For GaAlN2 (P4/mmm), the maximum zone-centre phonon frequency without LO shift should reach 650.1 cm⁻¹, give or take 4.0 cm⁻¹. The setting varied is the strain along [001] under uniaxial stress, and each run uses PET-OMat-S in UPET 0.3.1. Runs are available only at the following settings: -3, -2, -1 and 0 %.

The search starts at 0 %, which gives 628.4 cm⁻¹.

A first run at the edge of the range gave too low a value. There is nothing further out to try, so the search moves inward to -1 %, which yields 650.9 cm⁻¹.

That is within the tolerance of the target, so the search ends after two runs in total.